The aim is to find the biaxial strain in the (001) plane at which the mean nearest-neighbour distance of ZrCu (CsCl type) reaches 2.815 Å, within 0.001 Å. Calculations with r2SCAN in VASP 6.6.1 answer this. Only the settings -1.5, -0.75, 0, +0.75 and +1.5 % are accessible in the calculations.

At 0 %, the result is 2.819 Å.

The last result was too high. The correction follows from the fact that stretching a crystal usually moves its atoms apart. The next run was made at −1.5 %. This gave 2.815 Å. With this result, the target of 2.815 Å is met within the tolerance. The search is complete.